A search for a target mean nearest-neighbour distance of Zn2HgTe2Se (P3m1) by adjusting the biaxial strain in the (10-10) plane

Using PET-OMAD-S in UPET 0.3.1, we search for the biaxial strain in the (10-10) plane that gives Zn2HgTe2Se (P3m1) a mean nearest-neighbour distance of 2.601 Å, within 0.002 Å. The choice is limited to 0, +1.5, +3 and +4.5 %, because runs were possible only at these settings.

Starting at 0 % gives a value of 2.567 Å. Up to this point the value was too low. It is known that stretching a crystal usually moves its atoms apart, so the search moved to +3 % and obtained 2.591 Å. A linear estimate based on the last two runs points to about +4.2 %. We therefore run at +4.5 %, the closest available setting, and obtain 2.601 Å. This is within the tolerance, so the search ended after three runs.

The table below lists all runs described above, in the order in which they were made.

| strain (%) | mean nearest-neighbour distance (Å) |
|---|---|
| 0 | 2.567 |
| 3 | 2.591 |
| 4.5 | 2.601 |